For WMo4As4P (Cm) I wanted the biaxial strain in the (001) plane at which the density reaches 9.314 g/cm³, within 0.010 g/cm³. I searched for it with PBEsol calculations in VASP. Runs can be done at 0, +0.8, +1.6 and +2.4 % and at no other setting.

I started at 0 %, which gave 9.604 g/cm³. The value so far is too high. Since stretching a crystal usually lowers its density, I moved to +0.8 %, which gave 9.509 g/cm³.

Drawing a straight line through the last two results, I expected the target near +2.44 %. The closest setting I could use was +2.4 %, which gave 9.320 g/cm³. Since this lies within the tolerance, no further runs were needed. The search took three runs in total.